# Finding the share of Se replaced by Te that gives a target volume per atom for HfSeS (P2_1/m)

Question: at what share of Se replaced by Te does the volume per atom of HfSeS (P2_1/m) reach 23.08 Å³, within 0.20 Å³? I answered this with PBE+D3(BJ) calculations in VASP 6.6.1. Only 0, 25, 50, 75 and 100 % can be run, and nothing in between.

Starting at 25 % gives 23.95 Å³. That is too high, and one run does not show which direction helps, so I ran 75 % as well: 25.55 Å³. Wrong direction. Going to the other side, at 0 %, gives 23.02 Å³. That is close enough to 23.08 Å³ to be within the tolerance, so no further runs are needed. If exactly 23.08 Å³ is wanted, interpolating the runs gives roughly 1.6 %.